To establish the pressure at which the volume per atom of IrRu6 (P-3m1) equaled 13.25 Å³ to within 0.02 Å³, a series of PBEsol calculations was run in VASP. Only the settings 0, 1.5, 3 and 6 GPa were available for the calculations.

A first calculation was performed at 0 GPa and yielded 13.43 Å³. The value obtained so far was too high. Since pressure lowers the volume per atom, the search moved to 1.5 GPa, which gave 13.37 Å³.

Since the last change was in the correct direction but too small, we continued to 3 GPa and obtained 13.31 Å³. Continuing in the same direction beyond the last setting, a run at 6 GPa gave 13.21 Å³. Between 3 GPa and 6 GPa, two adjacent settings, the result crossed the target of 13.25 Å³ without either value falling within the tolerance. The nearest result, 13.21 Å³, was obtained with 6 GPa. By linear interpolation, the target corresponded to about 4.8 GPa.